A wanted band gap among crystals that contain rubidium

I look for a band gap of 3.656 eV, within 0.100 eV, among 12 crystals that contain rubidium. Each candidate is calculated separately with PW91 in FLEUR MaX-R8.1. All structures had been relaxed with PBE first.

Known mean atomic mass for all candidates:

| candidate | structure | mean atomic mass (u) |
|---|---|---|
| RbNiCl3 | P6_3/mmc | 50 |
| CsRbCl2 | P4/mmm | 72 |
| RbCd2AsTe | I-4m2 | 103 |
| RbCd2AsSe | I-4m2 | 93 |
| RbKZn2F6 | Fm-3m | 37 |
| RbZnF3 | cubic perovskite | 42 |
| Rb2SnCl6 | Fm-3m | 56 |
| CsRbH2 | R-3m | 55 |
| RbErO2 | R-3m | 71 |
| RbPb2IO6 | Fm-3m | 72 |
| RbAu | CsCl type | 141 |
| Rb4Au7Sn2 | R-3m | 151 |

Earlier results for crystals that contain rubidium show that those with a higher mean atomic mass mostly have a smaller band gap. I use this to choose candidates. Starting with RbErO2: 0.000 eV. Below target. The next choice is RbKZn2F6, with a lower mean atomic mass of 37 u, giving 3.725 eV. With 3.725 eV, RbKZn2F6 meets the target. I needed two runs.